I ran PET-OMat-S in UPET to find the biaxial strain in the (0001) plane at which Ti4Al2CN (P-3m1) reaches a mean nearest-neighbour distance of 2.2984 Å. The tolerance was 0.0010 Å. I can only run it at 0, +0.75, +1.5 and +2.25 %.

The first run, at 0 %, gives 2.2853 Å.

Right now the value is too low. Since stretching a crystal usually moves its atoms apart, I moved to +0.75 %. The value there is 2.2915 Å.

A linear estimate through the last two runs points to about +1.58 %. +1.5 % is the nearest setting available, and it gives 2.2978 Å.

That is within the tolerance, so the search stops here.

I have put every run in the table below, in order.

| strain (%) | mean nearest-neighbour distance (Å) |
|---|---|
| 0 | 2.2853 |
| 0.75 | 2.2915 |
| 1.5 | 2.2978 |